A worked example: biaxial strain in the (0001) plane and the maximum zone-centre phonon frequency without LO shift of WN (WC type)

Our question: at what biaxial strain in the (0001) plane does the maximum zone-centre phonon frequency without LO shift of WN (WC type) reach 458.0 cm⁻¹, within 1.0 cm⁻¹? We answer it with PBE calculations in CP2K. The answer must come from the settings we can actually run. Those are 0, +1, +2 and +3 %, and only those.

Our starting point is +3 %. There the value is 433.8 cm⁻¹. The first run sat at the edge of the available settings. Its result was too low, so every remaining candidate lies on one side. We try +1 % and get 451.6 cm⁻¹. Draw a straight line through the last two runs. It reaches the target at about +0.3 %. The nearest available setting is 0 %. It gives 458.5 cm⁻¹. This is close enough. At 0 % we get 458.5 cm⁻¹, which meets the target. We needed three runs.